Which pressure gives LiAuO (Fddd) a density of 9.800 g/cm³ within 0.100 g/cm³? Runs with PBE in the unnamed plane-wave code answer this. Calculations can be run at 0, 5, 10, 15 and 20 GPa and at no other settings.

At 0 GPa: 9.147 g/cm³. As pressure raises the density, a value that is too low points to 10 GPa. That run gives 10.258 g/cm³. A straight line through the last two runs reaches the target at about 5.9 GPa. The nearest available setting, 5 GPa, gives 9.749 g/cm³. The search is complete after three runs, as this result lies within tolerance.